I wanted to find the pressure at which GaAs (zinc blende) had a lattice parameter a of 5.737 Å, to within 0.003 Å, and ran PBE calculations in CP2K 2026.2 to find it. The calculations could only be run at 0, 0.5, 1, 1.5 and 2 GPa.

I started at 0 GPa, which gave 5.769 Å. Since pressure usually shortens the lattice parameters and the current value was too high, the next run went to 1 GPa. That run gave 5.739 Å. Since that was close enough to 5.737 Å, no further runs were needed.